The question is which of 12 crystals of space group C2/c has a band gap of 1.5 eV, to within 0.1 eV. We answer it with r2SCAN+D3(BJ) calculations in VASP, one candidate at a time. Earlier calculations provide the volume per atom for every candidate, as the following table shows.

| candidate | volume per atom (Å³) |
|---|---|
| Sb2Te3 | 31.3 |
| RuO4 | 14.5 |
| HgH3CSO3 | 12.2 |
| H4C4NO | 8.8 |
| SiTe2 | 34.7 |
| VTe4 | 28.9 |
| AsS | 24.9 |
| HfTiS4 | 20.6 |
| FeO4 | 12.7 |
| VO4 | 11.4 |
| GeSe2 | 29.1 |
| VS4 | 20.6 |

In earlier results for crystals of space group C2/c, the band gap is mostly smaller where the volume per atom is larger. This guides which candidate we examine next. The first candidate, Sb2Te3, gives 0.0 eV. Since the result is too low, the next candidate has a smaller volume per atom. For HfTiS4 (20.6 Å³), we obtain 0.6 eV. The value falls short of the target, and we choose FeO4, whose volume per atom is smaller at 12.7 Å³. It gives 0.8 eV. To bring the value up, we select H4C4NO, whose volume per atom of 8.8 Å³ is smaller, and obtain 2.6 eV. The last two results place the target at a volume per atom of about 11.2 Å³ on a straight line. Nearest among the remaining crystals is VO4 (11.4 Å³), which gave 1.5 eV. With this result, the search finds the crystal that matches the target of 1.5 eV.